Matching a wanted density among crystals of space group P-3m1

Our task is to find, among 10 crystals of space group P-3m1, a crystal whose density is 3.88 g/cm³, within 0.20 g/cm³. Each candidate is calculated in turn with PBEsol, using VASP. Before any calculation, we already know the mean atomic mass of each candidate, as listed below.

| candidate | mean atomic mass (u) |
|---|---|
| GeSb4Te7 | 121.1 |
| MgO | 20.2 |
| La2ScAs3 | 91.3 |
| RbH3O2 | 20.1 |
| Na2TlCl3 | 59.5 |
| Mg2GeSe3 | 59.7 |
| Pt | 195.1 |
| Ti2TeSe | 75.6 |
| V2N3 | 28.8 |
| ScTaN | 80.0 |

For crystals of space group P-3m1, earlier results suggest that mean atomic mass and density mostly rise together. A candidate with a higher mean atomic mass is therefore likely to have a higher density, and we choose accordingly. First we calculate GeSb4Te7 and find 6.58 g/cm³. Too high, then, and so the next candidate should have a lower mean atomic mass. We take La2ScAs3 (91.3 u) and find 5.95 g/cm³. This is too high, so we turn to a crystal with a lower mean atomic mass: Ti2TeSe, whose mean atomic mass is 75.6 u. It gives 6.65 g/cm³. The value for Ti2TeSe lies further from the target, which the rule of thumb did not predict. So the mean atomic mass is not all that matters, and we go on. Since we are above the target, we choose a crystal with a lower mean atomic mass. Na2TlCl3, at 59.5 u, gives 3.95 g/cm³. That is close enough to the target of 3.88 g/cm³, so this crystal is our answer.